In this search, the setting that changes is the biaxial strain in the (0001) plane, and the goal is a density of 10.95 g/cm³ for WMo3N4 (P6_3mc), within 0.03 g/cm³. All runs use PBEsol in the unnamed code. The calculations can only be carried out at a fixed set of settings, namely -2, -1, 0, +1 and +2 %.

Starting at +2 %, the calculation returns 10.83 g/cm³.
The value so far is too low. Since stretching a crystal usually lowers its density, the next setting to try is +1 %, on the side this points to. It gives 10.97 g/cm³.
The target of 10.95 g/cm³ has now been reached closely enough, and the search finishes after two runs.